We want the in-plane stress of Hg4Se3S (P3m1) to come to 1.01 GPa, give or take 0.20 GPa, by changing the biaxial strain in the (0001) plane. Each run is a calculation with r2SCAN in VASP. Only the following settings are available for runs: -2.4, -1.2, +1.2 and +2.4 %.

Starting at +2.4 %, we find 1.92 GPa.

The value so far is too high. Since more stretching needs more tensile stress, the next setting should be +1.2 %. The run at +1.2 % gives 0.98 GPa.

We have reached the target of 1.01 GPa within the tolerance, which ends the search.